At which strain along [1-100] under uniaxial stress does the volume per atom of YB2 (P6/mmm) reach 11.898 Å³, within 0.010 Å³? We answer this with PET-OMAD-S calculations in UPET 0.3.1. Only the settings -1.5, -0.75, 0, +0.75 and +1.5 % are available, so the search is limited to these values.

At 0 %, the first result is 11.831 Å³. The current value is too low. From physics, stretching a crystal usually gives it more volume. That points us to +1.5 %, and the run gives 11.952 Å³. A linear estimate based on the last two runs gives +0.83 %. Next is +0.75 %, the closest available setting, with a result of 11.891 Å³. The result matches the target within the tolerance, so we stop here.

All runs so far are collected in the following table, in chronological order.

```
strain (%)	volume per atom (Å³)
0	11.831
1.5	11.952
0.75	11.891
```